Biaxial strain in the (10-10) plane as a control parameter for the density of CeAg2As2 (P-3m1)

The question addressed here is at which biaxial strain in the (10-10) plane the density of CeAg2As2 (P-3m1) reaches 7.99 g/cm³, within 0.01 g/cm³. It is answered by PET-OMat-S+D3(BJ) calculations in UPET. Runs can be performed at -1.5, -1, -0.5 and 0 % and at no other settings.

Starting at −1.5 %, the calculation returns 8.04 g/cm³. The current value is too high. It is known that stretching a crystal usually lowers its density. The search therefore moves to −1 %, which yields 7.99 g/cm³. The result is within the tolerance, so the search is complete after two runs.